### Crystals that contain tungsten screened for a target formation energy

Which of 10 crystals that contain tungsten has a formation energy of -0.245 eV/atom, within 0.030 eV/atom? The formation energy is calculated with PBE in VASP, one candidate at a time.

Earlier calculations give the mean nearest-neighbour distance of all candidates. They are collected in the following table.

```
candidate  structure  mean nearest-neighbour distance (Å)
TaAl7CuW2         Cm                               2.6454
Ta2WSi4Ge       Pmm2                               2.6346
NbAlW3N5        P3m1                               2.1700
RuW2MoC4        Pmm2                               2.1818
OsWP4             Cm                               2.2665
HfTiW2Si4       Pmm2                               2.5943
TaNbW2          C2/c                               2.7917
HfWN            Cmmm                               2.1063
TaW4CN4        P-6m2                               2.2012
Nb4WCN4          R3m                               2.1805
```

Earlier results for crystals that contain tungsten show that those with a larger mean nearest-neighbour distance mostly have a higher formation energy. This trend, which holds for crystals that contain tungsten, was used to guide the choice.

The first candidate is Ta2WSi4Ge. Its formation energy comes out as 0.047 eV/atom.

To bring the value down, OsWP4 is calculated (mean nearest-neighbour distance 2.2665 Å, smaller): -0.238 eV/atom.

With this result the search ends, since this crystal is the one being looked for.